Worked example: choosing from crystals of space group P3m1 by effective hole mass

Worked exercise: from a list of 10 crystals of space group P3m1, identify one with an effective hole mass of 0.565 mₑ, give or take 0.030 mₑ. The calculations use PBE in Quantum ESPRESSO and are done one by one.

The following table lists the minimum direct gap of the candidates, as found in earlier calculations.

| candidate | minimum direct gap (eV) |
|---|---|
| Zr3Si5C8 | 0.8 |
| Mg8Te3Se4S | 1.5 |
| ZrHfSnO6 | 3.0 |
| ZnBeTeSe | 1.3 |
| Al4As3P | 1.7 |
| Ga2AsP | 0.7 |
| Al3AsP2 | 2.3 |
| YScBi2O6 | 2.0 |
| GaBP2 | 1.0 |
| YAl5N6 | 2.7 |

For crystals of space group P3m1, earlier results indicate that the effective hole mass is mostly larger where the minimum direct gap is larger. We let this steer the search.

The first candidate is Zr3Si5C8, whose effective hole mass comes out at 0.362 mₑ.

To bring the value up, we move to ZnBeTeSe, whose minimum direct gap of 1.3 eV is larger. Its result is 0.326 mₑ.

Contrary to the rule of thumb, ZnBeTeSe takes us further from the target. Clearly the minimum direct gap does not settle the matter alone, and we continue. Since the value is too low, we choose YScBi2O6, with a larger minimum direct gap of 2.0 eV, and obtain 0.568 mₑ.

So this is the crystal we were seeking, and no further candidates need be examined.